The target is a band gap of 1.1 eV, within 0.1 eV. There are 10 crystals of space group P31m that contain selenium to choose from. Each is calculated in turn with HSE06@PBE in GPAW. These calculations start from structures relaxed with a different method, r2SCAN. All candidates have a known mean atomic mass. The table gives these values.

<table>
<tr><th>candidate</th><th>mean atomic mass (u)</th></tr>
<tr><td>Zn6Cd6Te2SeS9</td><td>70.4</td></tr>
<tr><td>Cd3Te2Se</td><td>111.9</td></tr>
<tr><td>Zn2CdSn3Se3S3</td><td>77.7</td></tr>
<tr><td>Zn6Cd6TeSe2S9</td><td>68.4</td></tr>
<tr><td>Zn6Te5Se</td><td>92.4</td></tr>
<tr><td>Zn2CdHg3Se3S3</td><td>98.2</td></tr>
<tr><td>MgCd5SeS5</td><td>68.8</td></tr>
<tr><td>Ca3Zn2CdSe3S3</td><td>58.0</td></tr>
<tr><td>Mg3Zn2CdSe3S3</td><td>54.1</td></tr>
<tr><td>Mg3Zn5CdSe9</td><td>67.9</td></tr>
</table>

We choose candidates using a trend in earlier results for crystals of space group P31m that contain selenium. In these, the band gap is mostly smaller when the mean atomic mass is higher.

The first candidate is Zn2CdSn3Se3S3. Its band gap comes out at 1.3 eV. Since the value is too high, we move to a higher mean atomic mass. The candidate is Zn6Te5Se (92.4 u), which gives 1.9 eV. This goes against the rule of thumb. Zn6Te5Se moved the result away from the target, so other factors besides the mean atomic mass matter. The search continues. Since the value is too high, we move to a higher mean atomic mass. The candidate is Cd3Te2Se (111.9 u), which gives 1.1 eV. The value fits the target within the tolerance. The search ends after three runs.